We look among 9 crystals of four elements for one whose minimum direct gap equals 1.1 eV to within 0.1 eV. Each candidate in turn receives an HSE06 calculation in VASP. The crystal structures used here come from an earlier relaxation with PBE. For every candidate the mean atomic mass is already known. The table gives it.

| candidate | structure | mean atomic mass (u) |
|---|---|---|
| CaNb2Sn3O9 | P-3m1 | 48.40 |
| YAgSO | I-4m2 | 61.21 |
| NaSn2BiO6 | P4mm | 56.54 |
| Al6SbAs3P2 | Cm | 47.53 |
| Mg2SiSnN4 | I-4 | 31.43 |
| TiSnPb2O6 | Pm | 67.70 |
| ZrTiMn2O6 | R3 | 34.50 |
| SrCaTeS | R3m | 71.84 |
| ScSnSe2I | I-4m2 | 89.70 |

The choice of the next candidate follows a trend seen in earlier results for crystals of four elements: a higher mean atomic mass mostly comes with a smaller minimum direct gap.

1. A first calculation, for NaSn2BiO6, returns 3.3 eV.
2. Too high a value calls for a higher mean atomic mass. With 89.70 u, ScSnSe2I fits, and its calculation yields 1.1 eV.

The crystal therefore satisfies the condition, and the search stops here.